# Locating a desired value of volume per atom among crystals that contain niobium

Which of 11 crystals that contain niobium comes to a volume per atom of 10.68 Å³, within 0.20 Å³, was determined through successive SevenNet-0 calculations in SevenNet, one candidate per run.

The candidates are listed below together with their known mean atomic masses.

```
candidate   structure  mean atomic mass (u)
Nb4Co7Ge6       Im-3m                  71.8
ZrNbSi4          P2/c                  49.4
TaNb             Cmme                 136.9
SrNbAl2O6         R32                  33.0
Nb3Ru2C2N3       Amm2                  54.7
Y3NbO7           Cmmm                  42.9
LaY5Nb2O14       C2/m                  45.1
Nb2SnC       P6_3/mmc                  79.1
Hf2TaNbN4        Pmm2                  85.9
NbC         NiAs type                  52.5
NbBO4        I4_1/amd                  28.0
```

The choice was guided by earlier results for crystals that contain niobium, in which a higher mean atomic mass usually accompanied a larger volume per atom.

The search begins with Nb2SnC, which gives 16.13 Å³. This is too high, so a crystal with a lower mean atomic mass is taken next: NbBO4, with a mean atomic mass of 28.0 u. It gives 9.22 Å³. The straight line connecting the two most recent results reaches the target at a mean atomic mass of about 38.8 u, so Y3NbO7, with 42.9 u, is calculated next. It gives 13.91 Å³. From the last two results, a linear estimate points to a mean atomic mass of about 32.6 u. Among the crystals not yet calculated, SrNbAl2O6 lies nearest, at 33.0 u, and gives 10.50 Å³. This crystal is therefore the one that was sought, and the search ended there.